Among 11 films with (11-20) faces that contain oxygen, the aim was to find one with a work function of 6.67 eV, within 0.10 eV. Each candidate was calculated separately with PBEsol in the unnamed plane-wave code.

For each candidate, the mean nearest-neighbour distance was known from earlier calculations. The values were as follows.

```
candidate         crystal structure    film  mean nearest-neighbour distance (Å)
NaMoO2(11-20)                  R-3m   4.2 Å                                2.105
CoAgO2(11-20)                  R-3m   4.3 Å                                1.880
BiFeO3(11-20)                   R3c   5.5 Å                                1.927
NaMoSO(11-20)                   R3m   7.6 Å                                2.131
ZrHfCO(11-20)                   R3m   8.1 Å                                2.177
La2CoCuO6(11-20)                R-3   5.5 Å                                1.935
LiOsO3(11-20)                  R-3c  10.2 Å                                1.867
RuO3(11-20)                  P6_322   9.4 Å                                1.810
In2AgAuO4(11-20)              P-6m2   6.6 Å                                2.050
LiTiO2(11-20)                  R-3m   5.8 Å                                1.928
MgZnCuO3(11-20)                P3m1   8.0 Å                                1.894
```

Earlier results showed a trend for films with (11-20) faces that contain oxygen: those with a larger mean nearest-neighbour distance mostly had a smaller work function. This guided which candidate was tried.

First, NaMoSO(11-20) was calculated, giving a work function of 2.74 eV.

To bring the value up, a candidate with a smaller mean nearest-neighbour distance was needed. The choice was RuO3(11-20), at 1.810 Å, and its result was 6.62 eV.

The result was within the tolerance, so this crystal was the one looked for.